For La3Tl (Cu3Au type), the biaxial strain in the (001) plane was sought at which the density equalled 8.00 g/cm³ to within 0.02 g/cm³. All runs used r2SCAN in VASP 6.6.1. No runs could be made outside the settings -2.4, -1.2, 0, +1.2 and +2.4 %.

At −2.4 %, the initial run yielded 8.10 g/cm³. It was known that stretching a crystal usually lowers its density. As the current value was too high, the search moved to 0 %, which gave 7.92 g/cm³.

The last two runs, joined by a straight line, indicated about −1.1 %. At −1.2 %, the closest available, the result was 8.00 g/cm³. The result met the target of 8.00 g/cm³ within the tolerance, so no further runs were made.